**Minimum direct gap of GaAl3N4 (C2/m) as a function of biaxial strain in the (001) plane**

Sought: the biaxial strain in the (001) plane that gives GaAl3N4 (C2/m) a minimum direct gap of 2.85 eV ± 0.03 eV. Method: PBEsol. Program: VASP. Calculations are available only at -2, -1, 0, +1 and +2 %.

The first run, at −2 %, gives 2.96 eV. The value from the first run, taken at the outermost setting, was too high. This left one side of the range open, and −1 % was tried next, with the result 2.84 eV. This satisfies the tolerance for the target value 2.85 eV, and the search ends after two runs. The setting for exactly 2.85 eV, interpolated from the runs, is about −1.08 %.